The aim is the pressure that brings the density of Be4I5Br3 (P1) to 4.522 g/cm³ within 0.020 g/cm³. The calculations use PBE+D3(BJ) in VASP. Calculations are available only at 0, 0.5, 1 and 1.5 GPa.

At 0 GPa, the first calculation yields 4.046 g/cm³. It is known that pressure raises the density. As the result was too low, the search moved to 0.5 GPa and obtained 4.246 g/cm³. A straight line through the last two runs reaches the target at about 1.19 GPa. The nearest available setting, 1 GPa, gives 4.400 g/cm³. A straight line through the two most recent points meets the target near 1.40 GPa. The run at 1.5 GPa, the nearest possible setting, yields 4.530 g/cm³. The target of 4.522 g/cm³ is thus met within the tolerance, and the search stops here.